Finding the biaxial strain in the (001) plane at which BeIBr (Ima2) reaches a target band gap

Here the task is to tune the biaxial strain in the (001) plane until the band gap of BeIBr (Ima2) is 5.50 eV, within 0.01 eV. The runs are done with HSE06@PBE in GPAW. For the geometry, we used structures that had already been relaxed with r2SCAN+D3(BJ). You can only run the calculation at the following settings: -3.6, -2.4, -1.2 and 0 %.

At -1.2 %, the first calculation gives 5.44 eV.

The result is too low, but a single run cannot tell us which way to move. A second run at 0 % gives 5.50 eV.

This is within the tolerance, so the search ends here.